Which of 9 crystals that contain oxygen has a band gap of 2.61 eV, within 0.20 eV? The band gap is calculated with MS0 in VASP, one candidate at a time.

The table below lists the formation energy of each candidate from earlier calculations.

| candidate | formation energy (eV/atom) |
|---|---|
| Ti2N2O (Cmc2_1) | −1.9459 |
| Bi2SeO2 (I4/mmm) | −0.9277 |
| Sc3CuO (Pm-3m) | −1.3391 |
| P2SeO2 (I4/mmm) | −0.1296 |
| HfTiN2O (I4mm) | −2.2160 |
| ZrHfO4 (I4_1/a) | −3.6953 |
| Ca2SiGeO6 (Fm-3m) | −2.6733 |
| BaTaNO2 (P4mm) | −2.4710 |
| MgHfO3 (R-3) | −3.3830 |

Since earlier results for crystals that contain oxygen mostly pair a higher formation energy with a smaller band gap, the candidates are chosen accordingly.

Starting with Sc3CuO, the result is 0.00 eV.

Being below the target, this calls for a lower formation energy. Ca2SiGeO6, at −2.6733 eV/atom, gives 2.65 eV.

With a result inside the tolerance, this is the crystal sought, found after two runs.